# Screening sheets that contain tungsten for a target effective electron mass

To find which of 11 sheets that contain tungsten reaches an effective electron mass of 0.31 mₑ within 0.04 mₑ, candidates are calculated in turn with PBE+D3(BJ) in VASP.

Previous calculations supply the minimum direct gap of all candidates, as shown in the table below.

```
candidate          form  minimum direct gap (eV)
WMoS4      single layer                    1.792
W3MoS8     single layer                    1.831
WS2        single layer                    1.927
W4S3O5     single layer                    1.809
Cu2WS4     single layer                    1.944
W3MoTeS7   single layer                    1.713
WMoSe4         3 layers                    1.211
WMo3S8     single layer                    1.791
WPBr       single layer                    0.417
WMoO4      single layer                    1.740
WMo2Se2S4  single layer                    1.721
```

Earlier results for sheets that contain tungsten show that those with a larger minimum direct gap mostly have a smaller effective electron mass. This trend guides the choice of the next candidate.

We begin with W4S3O5, for which the calculation gives 0.39 mₑ. The result lies above the target, so the next choice is WS2, with a larger minimum direct gap of 1.927 eV. This gives 0.31 mₑ. Its result matches the target of 0.31 mₑ within the tolerance, so the search stops after two runs with this crystal.